For LiNbO2 (P6_3/mmc), the task is to find the strain along [11-20] under uniaxial stress at which the mean nearest-neighbour distance equals 2.077 Å to within 0.002 Å. The runs below are r2SCAN+D3(BJ)-ATM calculations done in the unnamed plane-wave code. Calculations are available at -3, -2, -1 and 0 % and at no other settings.

The first run, at 0 %, gives 2.109 Å. We know that stretching a crystal usually moves its atoms apart. With the current value too high, this points to −2 % as the next setting, which gives 2.087 Å.

A linear estimate from the last two runs puts the target near −2.9 %. The nearest setting we can use is −3 %. It gives 2.077 Å. This is within the tolerance, so the search ends after three runs.